Among 10 crystals of space group P4mm, one with a shear modulus of 53 GPa within 3 GPa is sought. Candidates are calculated one after another using SevenNet-l3i5 in SevenNet 0.13.0.

From earlier calculations, the candidates have the following values of volume per atom.

```
candidate,volume per atom (Å³)
ZrTiNb2N4,11.014
Al4CoNi2Pt,12.618
Mn3GaCo3Pb,13.261
WMoSi2Ge2,14.504
Hf5Nb3C8,12.141
SrMg2N2,16.860
Ti2SnPb3O9,14.526
Al3NiPtRh,13.540
Mg2ZnHgO4,11.816
NiCuIrRu,12.965
```

In earlier work on crystals of space group P4mm, crystals with a larger volume per atom were mostly found to have a lower shear modulus. The search uses this tendency to select candidates. The search begins with Hf5Nb3C8, whose shear modulus comes out as 169 GPa. A result above the target calls for a crystal with a larger volume per atom. The next candidate, SrMg2N2 (16.860 Å³), gives 20 GPa. This is too low, so a crystal with a smaller volume per atom is taken next: Ti2SnPb3O9, whose volume per atom is 14.526 Å³. It gives 20 GPa. The value lies below the target. The search therefore moves to Mn3GaCo3Pb, with a smaller volume per atom of 13.261 Å³, and obtains 67 GPa. Following a straight line through the two most recent results leads to a volume per atom near 13.638 Å³. The next candidate is therefore Al3NiPtRh, at 13.540 Å³, giving 30 GPa. The search ended without a match. The results so far and the rule that guided the search place the wanted crystal at a volume per atom between 13.261 Å³ and 13.540 Å³, but none of the untried candidates lies in that range. The closest result was that of Mn3GaCo3Pb, at 67 GPa.